Using PBEsol in the unnamed code, we calculate the density of states near the Fermi level of 13 crystals of space group P-6m2 that contain rhodium, one at a time, until we find one at 1.751 states/eV per atom within 0.040 states/eV per atom. The following table gives the known mean atomic mass for every candidate.

```
candidate,mean atomic mass (u)
Ag3Rh,106.6
TaRh6Mo,111.8
PtRh3,126.0
CuRh3,93.1
Rh3Mo,101.2
Mn2CoRhGe2,69.5
RhRu5,101.4
Ag6RhIr,117.8
Cu6PtRh,84.9
Al6RhIr,57.1
Rh9Mo,102.2
RhIr3,169.9
AlCu6Rh,63.9
```

We can use what earlier results tell us about crystals of space group P-6m2 that contain rhodium. In these, the ones with a higher mean atomic mass mostly also have a higher density of states near the Fermi level, and this steers the search.

First up is Mn2CoRhGe2. Its density of states near the Fermi level is 0.708 states/eV per atom.

The value lies below the target, so we turn to PtRh3, whose mean atomic mass of 126.0 u is higher. It comes out at 1.771 states/eV per atom.

That makes this crystal the one we wanted, and the search is done.